## Finding the share of S replaced by Se that gives NaLiS2 (P3m1) a chosen lattice parameter c

For NaLiS2 (P3m1), the question is at which share of S replaced by Se the lattice parameter c reaches 10.00 Å, within 0.03 Å. Calculations with PET-OMat-S in UPET answer it one run at a time. It helps to keep in mind that the calculations cover just 0, 25, 50, 75 and 100 %, and nothing beyond these settings.

At 75 %, the starting point, the result is 10.44 Å.

That is too high, and a single run does not show which way to move, so a second run is made at 50 %. It gives 10.31 Å.

Still short of the target, we push on to 25 %. The run there yields 10.15 Å.

A straight line through the last two runs reaches the target at about 2 %. The nearest available setting is 0 %, which gives 9.99 Å.

At 0 % the result is 9.99 Å, which meets the target of 10.00 Å. The search took four runs.

Taken together, the runs described above look like this, listed in the order they were performed.

| share replaced (%) | c (Å) |
|---|---|
| 75 | 10.44 |
| 50 | 10.31 |
| 25 | 10.15 |
| 0 | 9.99 |